**Finding the pressure for a set effective electron mass in RbPbBr3 (cubic perovskite)**

Here, PBE calculations in CP2K 2026.2 locate the pressure that gives RbPbBr3 (cubic perovskite) an effective electron mass of 0.127 mₑ to within 0.006 mₑ. Only the settings 0, 2, 4 and 6 GPa are available for this search.

The search begins at 0 GPa, which yields 0.209 mₑ. The first result, from a setting at the end of the range, lies above the target. The remaining settings all lie on one side, and the search picks 4 GPa from them. This run returns 0.142 mₑ. The step went the right way and stopped short, so the run at 6 GPa, further along, follows and gives 0.111 mₑ. The settings 4 GPa and 6 GPa are neighbours, and the target of 0.127 mₑ lies between their results, but neither result falls within the tolerance. The closest is 4 GPa, with 0.142 mₑ. A straight line between the two results reaches the target at about 5.0 GPa.